The biaxial strain in the (100) plane is varied until the strain normal to the plane of BaCaZrHfO6 (I-4) comes to 0.82 %, within 0.08 %. The runs use MACE-MPA-0 in MACE. The search is limited to the settings -1, -0.5, +0.5 and +1 %, since runs are possible there and nowhere else.

The first setting is -0.5 %, and it gives 0.40 %. So far the result is too low. It is known that a crystal that is stretched in a plane usually gets thinner across it. This points to -1 % as the next setting, which gives 0.81 %. That lies within the tolerance around the target of 0.82 %. The search stops here.